MgCd3Te4 (Cm): vary biaxial strain in the (010) plane until the minimum direct gap is 0.79 eV (tolerance 0.01 eV). Calculated with PBEsol using VASP. Runs are available only at -1.2, 0, +1.2 and +2.4 %.

Run 1, at 0 %: 1.03 eV.
Value too high. Probe at +1.2 % to find the direction: 0.91 eV.
From a linear fit to the last two runs, target near +2.4 %. Closest setting +2.4 % gives 0.79 eV.
The result is close enough to 0.79 eV. Search ends.